We searched among 12 crystals that contain aluminium for one with a formation energy of -2.1405 eV/atom, within 0.0800 eV/atom, calculating the formation energy with PBEsol in VASP for one candidate at a time. The table below lists the mean nearest-neighbour distance of each candidate, as known from earlier calculations.

| candidate | structure | mean nearest-neighbour distance (Å) |
|---|---|---|
| AlIn3As2N2 | C2 | 2.16 |
| Al2InAsN2 | I-4m2 | 2.08 |
| Li2AlRu | F-43m | 2.57 |
| Al3Rh2Ru | P-3m1 | 2.57 |
| AlGa2SbN4 | P3m1 | 1.96 |
| GaAlN2 | P-6m2 | 1.91 |
| AlIn3P2O10 | P1 | 1.70 |
| AlGa2AsP2 | I-4m2 | 2.38 |
| Al2GaBSb4 | P3m1 | 2.52 |
| RbAlF4 | P4/mbm | 1.98 |
| AlInHgSe4 | I-4 | 2.47 |
| Al2SbAs | P-6m2 | 2.69 |

The choice of candidates was guided by earlier results for crystals that contain aluminium, in which a larger mean nearest-neighbour distance mostly goes together with a higher formation energy.

The first candidate, AlGa2AsP2, gives a formation energy of -0.4224 eV/atom. The value exceeds the target, and we therefore selected GaAlN2, whose mean nearest-neighbour distance of 1.91 Å is smaller. Its calculation gives -0.8738 eV/atom. As the value lies above the target, the search continued with AlIn3P2O10, which has a smaller mean nearest-neighbour distance of 1.70 Å and gives -2.0895 eV/atom. Its value matches the target of -2.1405 eV/atom within the tolerance, so this is the crystal that was sought.